Finding the biaxial strain in the (001) plane that gives GaInAs2 (Cm) a chosen volume per atom

For GaInAs2 (Cm) we are looking for the biaxial strain in the (001) plane that gives a volume per atom of 24.497 Å³, with a tolerance of 0.060 Å³. The calculations use PBEsol in VASP. The settings we can run are -3, -2, -1 and 0 %, and those are the only ones available to us.

We begin at −3 %, which gives 24.348 Å³.

The result is too low. It helps to recall that stretching a crystal usually gives it more volume. Following that, we try −1 %, which gives 25.010 Å³.

Since the results at −3 % and −1 % fall on opposite sides of the target, we go to −2 %, between the two. That gives 24.673 Å³.

So the search ends without a setting that works. The results for −3 % and −2 % sit on either side of 24.497 Å³, and each is outside the tolerance. Of the two, −3 % comes closest, with 24.348 Å³. Drawing a straight line between them, we would reach the target at roughly −2.5 %.